**Target mean nearest-neighbour distance among crystals that contain selenium**

The aim is to find which of 13 crystals that contain selenium has a mean nearest-neighbour distance of 3.04 Å, within 0.03 Å. The mean nearest-neighbour distance is calculated with PBE in CP2K, one candidate at a time.

The mean atomic mass of each candidate is already known:

```json
[
  {"candidate": "LiNiSe2S2 (P2/m)", "mean atomic mass (u)": 48},
  {"candidate": "ZnPbSe2 (R-3m)", "mean atomic mass (u)": 108},
  {"candidate": "Ge6SnTe6Se (Cm)", "mean atomic mass (u)": 100},
  {"candidate": "Zn2TeSe (P-4m2)", "mean atomic mass (u)": 84},
  {"candidate": "InSe (I4/mcm)", "mean atomic mass (u)": 97},
  {"candidate": "NaBiSeS (I4_1md)", "mean atomic mass (u)": 86},
  {"candidate": "HfSiGeSe6 (P2)", "mean atomic mass (u)": 84},
  {"candidate": "Cs2Ni3Se4 (Fmmm)", "mean atomic mass (u)": 84},
  {"candidate": "ZnW6SiSe6 (P-6)", "mean atomic mass (u)": 119},
  {"candidate": "Cr2CdSe4 (spinel)", "mean atomic mass (u)": 76},
  {"candidate": "Sn2Pb2TeSe2S (P4/mmm)", "mean atomic mass (u)": 121},
  {"candidate": "Ti2RuSeS2 (C2)", "mean atomic mass (u)": 57},
  {"candidate": "CdPb2Te2Se (P-3m1)", "mean atomic mass (u)": 143}
]
```

Earlier results for crystals that contain selenium show that those with a higher mean atomic mass mostly have a larger mean nearest-neighbour distance, which guides the choice. The mean nearest-neighbour distance of InSe, the first candidate, comes out as 2.86 Å. Since the value falls short of the target, ZnW6SiSe6 follows, with a higher mean atomic mass (119 u) and a result of 2.68 Å. With ZnW6SiSe6, the result moved away from the target despite its mean atomic mass. The mean atomic mass is thus only a partial guide, and the search proceeds. Since the value falls short of the target, CdPb2Te2Se follows, with a higher mean atomic mass (143 u) and a result of 3.10 Å. The result is too high. Next is Sn2Pb2TeSe2S, whose mean atomic mass is lower (121 u), giving 3.03 Å. The result meets the target of 3.04 Å within tolerance, and the search ends with this crystal after four runs.